The task: find the shear strain between [1-100] and [11-20] at which GeO2 (P3_121) has a band gap of 3.477 eV, to within 0.004 eV. We compute with PBEsol+D3 in GPAW 26.7.0. We take the crystal structures from an earlier relaxation with r2SCAN. The set of possible settings consists of 0, +2.25, +4.5 and +6.75 % and nothing in between.

The first run, at 0 %, gives 3.521 eV.

The run at the extreme setting returns a value above the target. This leaves settings on one side only, and the next candidate there is +2.25 %. It yields 3.508 eV.

A straight line through the last two runs reaches the target at about +7.6 %. The nearest available setting, +6.75 %, gives 3.441 eV.

The last two runs, joined by a straight line, reach the target near +4.3 %. The run at +4.5 %, the nearest setting, returns 3.476 eV.

The search ends at +4.5 %, where the value of 3.476 eV meets the target, after four runs.